We searched for the biaxial strain in the (100) plane at which Co2SiSn (Imm2) had a volume per atom of 14.63 Å³, allowing a deviation of 0.02 Å³. All runs used MACE-MPA-0 in MACE. We could only run calculations at -3, -2, -1 and 0 %, so we limited the search to these settings.

As a starting point we chose 0 %. The result was 14.80 Å³.

At this point the value was too high. We knew that stretching a crystal usually gives it more volume, so we chose −1 % as the next setting, on the side that this pointed to. It gave 14.63 Å³. This met the target of 14.63 Å³ within the tolerance, so we stopped.